At what strain along [001] under uniaxial stress does the density of Sc2TeO2 (I4/mmm) come to 5.12 g/cm³, to within 0.01 g/cm³? I looked for it with PBE, run in Quantum ESPRESSO. The settings available to me are -2, -1, 0, +1 and +2 %, and nothing in between.

I started at 0 %. That gives 5.04 g/cm³. Right now the value is too low. Since stretching a crystal usually lowers its density, I moved to -2 %. The value there is 5.11 g/cm³. That is close enough to the target of 5.12 g/cm³, and I stopped there.